# Finding the pressure that gives ZrHfSi2O8 (I-4m2) a chosen mean nearest-neighbour distance

At which pressure does the mean nearest-neighbour distance of ZrHfSi2O8 (I-4m2) come to 1.717 Å? The tolerance is 0.002 Å. To answer this, I ran WC calculations in SIESTA. The calculations can only be done at 0, 5, 10, 15 and 20 GPa.

The first run, at 20 GPa, gives 1.680 Å. So far the result is too low. Since pressure usually brings the atoms closer together, the next setting should be 15 GPa. The run with 15 GPa gives 1.688 Å. I drew a straight line through the last two results. It meets the target at about -3.1 GPa. The nearest setting is 0 GPa, which gives 1.717 Å. The result of 1.717 Å is within the tolerance. So the target is reached at 0 GPa. The search needed three runs.